### Which of the crystals of four elements has the desired density?

Our goal is a density of 5.574 g/cm³, within 0.100 g/cm³, and the candidates are 12 crystals of four elements. Each is calculated separately with PBEsol using VASP 6.6.1.

The following table gives the known mean atomic mass of each candidate.

```json
[
  {"candidate": "MgZnCd2O4", "structure": "P3m1", "mean atomic mass (u)": 47.3},
  {"candidate": "Ga6Sb3AsP2", "structure": "P3m1", "mean atomic mass (u)": 76.7},
  {"candidate": "ScInW2O8", "structure": "P-3m1", "mean atomic mass (u)": 54.6},
  {"candidate": "Cs2ScAgCl6", "structure": "P-3m1", "mean atomic mass (u)": 63.1},
  {"candidate": "AlIn4Sb2As3", "structure": "R3m", "mean atomic mass (u)": 95.5},
  {"candidate": "CuGeTeSe", "structure": "P4/mmm", "mean atomic mass (u)": 85.7},
  {"candidate": "ZrSi5Ge3C3", "structure": "Pm", "mean atomic mass (u)": 40.5},
  {"candidate": "ZrTiMoSi6", "structure": "P2", "mean atomic mass (u)": 44.8},
  {"candidate": "GaAgTeSe", "structure": "Cm", "mean atomic mass (u)": 96.0},
  {"candidate": "Ga2In4As3N3", "structure": "Cm", "mean atomic mass (u)": 72.1},
  {"candidate": "CdPbSeS", "structure": "I-4m2", "mean atomic mass (u)": 107.7},
  {"candidate": "TiTaV2Si4", "structure": "Pmm2", "mean atomic mass (u)": 55.4}
]
```

Among crystals of four elements, a higher mean atomic mass has mostly gone together with a higher density in earlier results, and the search uses this to decide which candidate to try.

We start with TiTaV2Si4, for which the calculation gives 6.562 g/cm³. Since the value lies above the target, we turn to a crystal with a lower mean atomic mass, namely ZrSi5Ge3C3 with 40.5 u, and obtain 4.399 g/cm³. A linear estimate from the last two results places the target at a mean atomic mass of roughly 48.6 u. Among those left, MgZnCd2O4, with 47.3 u, is nearest, and its result is 5.612 g/cm³. Because this result meets the target of 5.574 g/cm³ within the tolerance, this crystal is the one the search was after.